Searching among films with (10-10) faces for a crystal with a chosen surface energy

The question here is which of 14 films with (10-10) faces has a surface energy of 0.4 J/m², within 0.1 J/m². The surface energy is calculated for one candidate at a time with PBEsol in GPAW 26.7.0.

The following table gives the mean nearest-neighbour distance of the candidates, taken from calculations made earlier.

```
candidate        crystal structure    film  mean nearest-neighbour distance (Å)
SiC(10-10)               NiAs type   5.0 Å                                1.972
CdTe(10-10)               wurtzite   7.9 Å                                2.739
CoCu(10-10)              NiAs type   4.3 Å                                2.374
FeSe(10-10)              NiAs type   6.4 Å                                2.417
PdBi(10-10)              NiAs type   7.4 Å                                2.775
CuPt(10-10)                   R-3m   3.9 Å                                2.531
Pd(10-10)                 P6_3/mmc   4.7 Å                                2.637
ScAuGe(10-10)               P6_3mc   3.7 Å                                2.631
HgTe(10-10)               wurtzite  12.0 Å                                2.773
NiTe(10-10)              NiAs type   3.4 Å                                2.550
BaTl2(10-10)              P6_3/mmc   9.1 Å                                3.292
ScTe(10-10)              NiAs type   3.5 Å                                2.881
Ta2NbC3(10-10)               P-3m1   5.4 Å                                2.040
In2BiTe3(10-10)              P-3m1  11.5 Å                                2.992
```

The choice is guided by earlier results for films with (10-10) faces, where the surface energy is mostly lower when the mean nearest-neighbour distance is larger.

The search starts with SiC(10-10), and the calculation gives 2.9 J/m². With the last result too high, PdBi(10-10) is chosen next for its larger mean nearest-neighbour distance of 2.775 Å. Its calculation gives 0.8 J/m². From the last two points, a linear estimate suggests a mean nearest-neighbour distance of roughly 2.928 Å. The candidate nearest to this is ScTe(10-10), with 2.881 Å, and its result is 0.8 J/m². Since the result lies above the target, a crystal with a larger mean nearest-neighbour distance is taken next: In2BiTe3(10-10), at 2.992 Å, which gives 0.3 J/m². The result matches the target of 0.4 J/m² within the tolerance, so the search stops with this crystal.